# Finding the strain along [001] under uniaxial stress that sets the volume per atom of NaTaO3 (cubic perovskite)

Question: at which strain along [001] under uniaxial stress does the volume per atom of NaTaO3 (cubic perovskite) reach 12.632 Å³, within 0.030 Å³? We answer this with PBE calculations in GPAW 26.7.0. Only the settings -3, -1.5, 0, +1.5 and +3 % are available for runs.

Run 1 is at −1.5 % and gives 12.494 Å³.

The search stands at a value that is too low. It is known that stretching a crystal usually gives it more volume. Following that, the next setting is 0 %. It gives 12.632 Å³. This matches 12.632 Å³ within the tolerance. No further runs are needed.